### Thickness of a film with (100) faces needed for a given surface energy in HfTiN2 (P4/nmm)

Target: a surface energy of 2.77 J/m² ± 0.01 J/m² for HfTiN2 (P4/nmm). Setting varied: thickness of a film with (100) faces. Method: PET-OMAD-S, run in UPET 0.3.1. Only the settings 4.7, 6.3, 7.8 and 9.4 Å are available for runs.

First run: 6.3 Å, giving 2.85 J/m². Too high. With one run the direction is unknown, so a second run is made at 9.4 Å. It gives 2.77 J/m². The target 2.77 J/m² is met within the tolerance, and the search ends.